For BaSrZr2O6 (Imm2), the question was which strain along [100] under uniaxial stress would bring the mean nearest-neighbour distance to 2.1868 Å, within 0.0005 Å. Runs with PBEsol in VASP were made to settle it. Calculations were limited to the settings -2, -1, 0, +1 and +2 %.

Starting at 0 %, we found 2.1905 Å. At this stage the value was too high. It is known that stretching a crystal usually moves its atoms apart. The search therefore continued with -2 %, and the result was 2.1839 Å. According to a straight line through the two latest points, the target lay near -1.1 %. A run at -1 %, as close to this as possible, gave 2.1871 Å. This was within the tolerance of the target, and the search ended after three runs.